**Tuning the volume per atom of LaYC2I2 (Cm) by biaxial strain in the (001) plane**

We determine the biaxial strain in the (001) plane for which the volume per atom of LaYC2I2 (Cm) equals 26.7 Å³ within 0.1 Å³, and we do so by running PBE+D3(BJ) calculations in VASP. Only the settings 0, +1.2, +2.4 and +3.6 % are open to us for calculations.

We begin with a run at 0 %, which gives 25.8 Å³. The current value is too low, and stretching a crystal usually gives it more volume. The next setting is therefore +1.2 %. It returns 26.2 Å³.

From a linear estimate based on the last two runs, we expect the target near +2.7 %. We run at +2.4 %, the closest available setting, and obtain 26.6 Å³. This meets the target of 26.7 Å³ within the tolerance, and the search finishes after three runs.